Calculations with PBE in GPAW with local orbitals are used to track down the biaxial strain in the (10-10) plane at which the minimum direct gap of SiSn3O8 (R-3) comes to 0.44 eV, allowing a margin of 0.04 eV. Runs are available at -3, -1.5, 0, +1.5 and +3 % and at no other settings.

The search begins at 0 %, where the result is 0.90 eV.
That is too high, but a single run does not reveal which way to go, so a second run follows at +1.5 %. It gives 0.64 eV.
A linear estimate from the last two runs points to roughly +2.7 %, so the next run uses the nearest available setting, +3 %, and yields 0.44 eV.
This result is close enough to the target of 0.44 eV, and the search stops.